## Finding the thickness of a film with (001) faces that gives CaSe (rock salt) the wanted band gap

Using VASP with r2SCAN, I looked for the thickness of a film with (001) faces at which the band gap of CaSe (rock salt) came to 2.65 eV, allowing a deviation of 0.02 eV. The geometries came from an earlier relaxation with PBEsol. Only the settings 5.9, 8.8, 11.8 and 14.7 Å were available for runs, so I could not check anything in between.

Starting at 5.9 Å, I got 2.88 eV. The result from the first run, made at an end setting, was too high. Because no setting existed past that end, the search could only continue in one direction, and 11.8 Å gave 2.60 eV. The results at 5.9 Å and 11.8 Å bracketed the target, so I ran 8.8 Å next, between them, and got 2.66 eV. That was within the tolerance of the target, so the search stopped there.

All runs mentioned so far are collected below in the order they were carried out.

```
thickness (Å)	band gap (eV)
5.9	2.88
11.8	2.60
8.8	2.66
```